### A crystal with a chosen substitution energy among sulfur-doped crystals that contain nitrogen

The task is to find which of 9 sulfur-doped crystals that contain nitrogen has a substitution energy of 0.48 eV, within 0.08 eV. The substitution energy is calculated for one candidate at a time, with PBEsol in VASP 6.6.1.

The distance to the site's neighbours of every candidate is known from earlier calculations. It is listed below.

```
candidate  crystal structure                     defect  mean distance to neighbours (Å)
HfN                rock salt  S-doped, cell of 32 atoms                            2.429
In3As2N                 P3m1  S-doped, cell of 24 atoms                            2.730
Zr2HfCN2               P-3m1  S-doped, cell of 24 atoms                            2.454
NbMo3CN3                P3m1  S-doped, cell of 32 atoms                            2.327
Sc3Al2N5                R-3m  S-doped, cell of 40 atoms                            2.337
Ti8CN3                  Cmmm  S-doped, cell of 24 atoms                            2.249
Hf4C3N                  Cmmm  S-doped, cell of 32 atoms                            2.446
YSc2InN4              I4/mmm  S-doped, cell of 32 atoms                            2.491
Zr3CN                    R3c  S-doped, cell of 30 atoms                            2.460
```

Among sulfur-doped crystals that contain nitrogen, a larger distance to the site's neighbours mostly goes with a lower substitution energy. Earlier results show this. The choice of candidate follows from it.

The search starts with S-doped Zr2HfCN2. The result is 0.15 eV.

The result is below the target. So a crystal with a smaller distance to the site's neighbours comes next: S-doped HfN, at 2.429 Å. It yields 3.08 eV.

The result is too high. Next comes S-doped Hf4C3N, with a larger distance to the site's neighbours of 2.446 Å. Its value is 1.93 eV.

No crystal was found. By the guiding rule, the distance to the site's neighbours should lie between 2.446 Å and 2.454 Å. None of the remaining candidates has a distance to the site's neighbours in that window. The nearest value was 0.15 eV, for S-doped Zr2HfCN2. The target was 0.48 eV.